Goal: a mean nearest-neighbour distance of 2.30 Å for BAs (wurtzite), within 0.02 Å, by tuning the share of B replaced by Ga. Calculations: PBEsol in GPAW. For this, I am restricted to runs at 0, 33.3, 66.7, 83.3 and 100 %.

I started at 33.3 % and got 2.14 Å. Too low. With a single point I cannot tell the direction, so I tried 0 % as well and got 2.06 Å. A straight line through the last two runs reaches the target at about 100 %. The nearest setting available is 100 %, which gives 2.46 Å. The last two runs, joined by a straight line, point to about 60 %. The closest I can take is 66.7 %, which gives 2.20 Å. The linear estimate from the last two runs is about 80 %. I used 83.3 %, the closest setting, and got 2.30 Å. Good enough: the result is within tolerance, and I made five runs in total.